This search looks for the share of Si replaced by Ge that gives Si (diamond) a Debye temperature of 431.8 K, within 7.0 K. All runs use Tersoff in LAMMPS. Only a fixed set of settings is available for runs, namely 0, 37.5, 62.5, 75 and 100 %.

Starting at 100 %, we get 382.9 K.

The first run already used the setting at one end of the range, and the result came out too low. That leaves only the settings on one side, so the next run uses 62.5 %, which gives 431.5 K. The target of 431.8 K is met within the tolerance, and the search ends here.